### Pressure and the lattice parameter c of LaYO3 (P3m1): locating a target value

We want the lattice parameter c of LaYO3 (P3m1) to be 5.67 Å, within 0.01 Å. The question is which pressure gives this. Calculations with vdW-DF-cx in SIESTA answer it. Only the following settings can be computed: 0, 2.5, 5, 7.5 and 10 GPa.

The first run is at 0 GPa. It gives 5.92 Å. The value so far is too high. We know that pressure usually shortens the lattice parameters. So the next setting is 5 GPa, on the side this points to. It gives 5.79 Å.

A straight line through the last two runs reaches the target at about 9.6 GPa. The nearest setting available is 10 GPa. It gives 5.67 Å. This meets the target of 5.67 Å within the tolerance. The search took three runs.